### Finding the biaxial strain in the (010) plane that gives a target mean nearest-neighbour distance for Ga2AsP (Pm)

Question: at what biaxial strain in the (010) plane does the mean nearest-neighbour distance of Ga2AsP (Pm) reach 2.347 Å, within 0.002 Å? I answered this with LDA calculations in VASP. There are no runs outside -1.2, 0, +1.2 and +2.4 %, so intermediate settings cannot be checked.

I began at 0 % and got 2.364 Å. Current result: too high. Stretching a crystal usually moves its atoms apart, so the correction points one way, and -1.2 % is the next run. It gives 2.346 Å.

That meets the target: -1.2 % gives 2.346 Å, after two runs. If exactly 2.347 Å is wanted, interpolating the runs gives roughly -1.13 %.